# A crystal with the wanted mean nearest-neighbour distance, picked from crystals that contain lanthanum

Looking for a mean nearest-neighbour distance of 2.99 Å within 0.02 Å among 8 crystals that contain lanthanum, calculating one candidate at a time with PBE in CP2K 2026.2. For guidance, the mean atomic mass of each candidate, already known:

| candidate | mean atomic mass (u) |
|---|---|
| LaYV2O8 (I-4m2) | 38 |
| RbLaZr2S6 (P4/mmm) | 60 |
| La4S5O (Cm) | 73 |
| La2CuO4 (Cmce) | 58 |
| LaLuY2O6 (Pm) | 59 |
| LaGa3Pd2 (P6/mmm) | 93 |
| LaPtSn (P-62m) | 151 |
| LaNiSi2 (Cmcm) | 63 |

In earlier results for crystals that contain lanthanum, those with a higher mean atomic mass mostly showed a larger mean nearest-neighbour distance. So we lean on the mean atomic mass when choosing.

Starting with La4S5O: 2.69 Å.

Too low, so we chose LaGa3Pd2, with a higher mean atomic mass of 93 u. It gives 2.77 Å.

Going by a linear estimate, the target sits at a mean atomic mass of about 148 u. We ran LaPtSn (151 u), the closest left, and got 2.99 Å.

So this crystal is the one the search was after. Done after three runs.